Finding the share of Ge replaced by Sn that gives GeSiC2 (P-6m2) the wanted band gap

For GeSiC2 (P-6m2), I look for the share of Ge replaced by Sn that brings the band gap to 0.9 eV, with a tolerance of 0.1 eV. Each run is an rVV10 calculation in the unnamed plane-wave code. For this question, I am limited to 0, 33.3, 66.7 and 100 %.

A run at 0 % comes first, and it yields 1.5 eV. Since I began at an extreme setting and the value was too high, every remaining candidate lies on one side of it. I therefore move to 33.3 % and obtain 1.2 eV.

The linear estimate from the last two runs puts the target at about 67 %. The nearest setting I can use is 66.7 %, and there I get 0.9 eV. The result is close enough to the target, so I end the search after three runs.